The task was to determine at which pressure SrSnO3 (I4/mcm) has a density of 6.732 g/cm³ to within 0.010 g/cm³. I answered it with LDA runs in SIESTA. Only the settings 0, 1.5, 3 and 6 GPa are open to me for calculations.

At 1.5 GPa, the first result was 6.568 g/cm³. At this point the result is too low. I know that pressure raises the density, so the next setting to try is 3 GPa. It gave 6.625 g/cm³.

A straight line through the last two runs reaches the target at about 5.8 GPa. The nearest available setting is 6 GPa, which gave 6.733 g/cm³. The result lies within the tolerance of the target, so no further runs are needed.